This entry follows a search among 15 crystals that contain antimony for an effective electron mass of 0.428 mₑ, to within 0.040 mₑ. Each candidate was calculated in turn with PBEsol in VASP 6.6.1.

For reference, here is the band gap of every candidate, taken from previous calculations.

| candidate | band gap (eV) |
|---|---|
| Cs3Sb2Cl9 (P321) | 2.16 |
| Al4SbAs3 (Pmm2) | 0.73 |
| KSbO2 (C2/c) | 1.82 |
| B4SbAs2P (R3m) | 0.34 |
| InAlSb2 (P-4m2) | 0.48 |
| KSbF6 (P4_2/mcm) | 5.03 |
| Hf2Sb2O7 (Fd-3m) | 2.16 |
| Li3Sb (Fm-3m) | 0.71 |
| Bi3SbTe3S3 (Cm) | 0.62 |
| Al3Ga2Sb4As (Cm) | 0.53 |
| B2SbP (P-4m2) | 0.47 |
| Al5In2Sb7 (I-4m2) | 0.83 |
| InSbOF5 (C2/m) | 0.56 |
| LaSc2SbO6 (R32) | 1.11 |
| Ti4Co3IrSb4 (P-43m) | 0.81 |

The choice is guided by earlier results for crystals that contain antimony. In these, crystals with a larger band gap mostly also have a larger effective electron mass.

First in line is Al3Ga2Sb4As. Its effective electron mass is 0.052 mₑ. Too low, so we looked for a larger band gap. The choice is KSbO2, whose band gap is 1.82 eV, and the result is 0.651 mₑ. Drawing a straight line through the two most recent results gives a band gap of roughly 1.34 eV. Among those left, LaSc2SbO6 (1.11 eV) is nearest, and its result is 0.452 mₑ. The search is finished: this is the crystal that was sought, found after three runs.